Finding a target volume per atom among crystals that contain hafnium

Which of 11 crystals that contain hafnium has a volume per atom of 17.236 Å³, within 0.500 Å³? To find out, the volume per atom is calculated for one candidate at a time with r2SCAN in the unnamed plane-wave code. We already have the mean atomic mass for all candidates, and it is listed below.

| candidate | mean atomic mass (u) |
|---|---|
| Hf2PbC (P6_3/mmc) | 144.05 |
| SrHfO3 (I4/mcm) | 62.82 |
| MgHfO3 (R-3) | 50.16 |
| Na2HfZnO4 (C2/m) | 44.23 |
| ZrHf3O8 (P4/mmm) | 62.89 |
| Hf4SeS7 (R3m) | 84.78 |
| HfO2 (Pa-3) | 70.16 |
| NaLaHf2O6 (P4/mmm) | 61.49 |
| HfTiV2Si8 (Cm) | 46.08 |
| Hf2Al3Pd (R-3m) | 90.72 |
| HfPb2 (Cmcm) | 197.63 |

Among crystals that contain hafnium, a higher mean atomic mass has mostly gone together with a larger volume per atom in earlier results, and the search uses this to decide which candidate to try.

The search begins with Hf2PbC, which yields 17.941 Å³.

Because the last value is too high, the next candidate should have a lower mean atomic mass. Hf2Al3Pd, at 90.72 u, is chosen and yields 16.899 Å³.

This crystal is therefore the one the search was looking for.